**Finding the share of Sn replaced by Hf that gives SnO2 (rutile) the wanted density**

Goal: find the share of Sn replaced by Hf at which the density of SnO2 (rutile) is 8.124 g/cm³, give or take 0.100 g/cm³. The calculations are done with PBEsol in ABINIT. Runs can only be done at the following settings: 0, 25, 50, 75 and 100 %.

We start at 0 % and get 6.807 g/cm³. With the first run at one end of the range and its value too low, the remaining choices all lie on one side. Running 25 % gives 7.452 g/cm³.

A linear estimate based on the last two runs lands at about 51 %. The run at the nearest setting, 50 %, gives 8.104 g/cm³. This is close enough to the target of 8.124 g/cm³, which ends the search after three runs.